Among 9 crystals that contain oxygen, we look for one with a bulk modulus of 92 GPa ± 7 GPa. Candidates are calculated one by one with PBEsol in VASP. From earlier calculations, the candidates have the following formation energies:

```
candidate                  formation energy (eV/atom)
YTaGe2O8 (I-4m2)                               -2.486
SiGeAs2O (Cc)                                  -0.540
TiWO4 (Pmn2_1)                                 -2.535
CaSnO3 (cubic perovskite)                      -2.191
Li2Mg2CO (R3m)                                 -0.633
ScAlO3 (R-3)                                   -3.290
RbYTeO (Pmm2)                                  -1.789
TiPbTeO2 (P4mm)                                -1.678
Ag2SiO3 (Cmcm)                                 -1.421
```

Earlier calculations on crystals that contain oxygen show formation energies and bulk moduli mostly moving in opposite directions: a higher formation energy tends to come with a lower bulk modulus. The search relies on this. For YTaGe2O8, the first candidate, the calculated bulk modulus is 199 GPa. This is too high, so the next candidate has a higher formation energy: Ag2SiO3, at -1.421 eV/atom. It gives 73 GPa. A straight line through the last two results puts the target at a formation energy of about -1.582 eV/atom. Of the remaining candidates, TiPbTeO2 comes nearest (-1.678 eV/atom) and gives 96 GPa. That matches the target of 92 GPa, and the search among the crystals stops here.